Among 17 crystals that contain copper, I'm looking for one whose density comes to 10.68 g/cm³, within 0.20 g/cm³. Method: PET-MAD-S 1.6 in UPET, one candidate per run.

The candidates, with their mean atomic mass, which is known already:

```
candidate    structure  mean atomic mass (u)
Cu2AgSn        Heusler                 88.42
AlInCu2Se4       P-3m1                 73.10
Cu2AgSb           P3m1                 89.18
CuAg5Bi2            Pm                127.61
Cu3SbS4           Amm2                 55.08
Cu4BrCl3        P4/mmm                 55.05
CoNi4Cu5         P-6m2                 61.14
Zn2InCuSe4       I-42m                 78.13
Y2TlCuS4          Cmcm                 71.75
AlCuAg2          I-4m2                 76.57
NiCu            P4/mmm                 61.12
Al2Ga2Cu7        P-6m2                 58.02
Cu2HgGeS4        I-42m                 66.07
AlInCu2SeS3         P1                 55.51
CuAg2Sn        Heusler                 99.50
Cs2InCuCl6       Fm-3m                 65.69
Li2CuAgF4        P-3m1                 32.66
```

Guide for the choice: in earlier results for crystals that contain copper, those with a higher mean atomic mass mostly also have a higher density. Starting with NiCu, the calculated density is 9.36 g/cm³. The result is below the target, so the next candidate should have a higher mean atomic mass. AlInCu2Se4 has 73.10 u and comes out at 5.05 g/cm³. With AlInCu2Se4, the result moved off target despite its mean atomic mass. The search goes on. With the value below the target, CuAg5Bi2 is tried next for its higher mean atomic mass of 127.61 u. The result is 10.64 g/cm³. This result fits, so this crystal is the answer and the search ends.